There are 11 crystals of space group P2/m to choose from, and the target is a lattice parameter b of 4.3191 Å, within 0.0300 Å. Each candidate gets its own r2SCAN+D3(BJ) calculation in the unnamed plane-wave code. The table below lists the mean atomic mass of each candidate, known beforehand.

```
candidate   mean atomic mass (u)
BiSbTe3                   142.71
TaPtSe4                   115.32
NbPtSe2S2                  85.01
In4Se3S3                   79.24
BiSbSe2S                  104.15
CaCuAuSn2                 107.60
AsPTe3                     97.74
Sb4Te3S3                   96.60
ZrTaSn2Se8                 95.11
ScTaSb2Cl2                 90.05
Sb4Te4SeS                 110.85
```

Among crystals of space group P2/m, a higher mean atomic mass has mostly gone together with a larger lattice parameter b in earlier results, and that pattern guides the search.

A calculation for ScTaSb2Cl2 opens the search and yields 3.1541 Å.

Since the value is below the target, BiSbTe3 follows, its mean atomic mass of 142.71 u being higher. It returns 4.3325 Å.

That matches the target of 4.3191 Å, so this crystal is the one sought.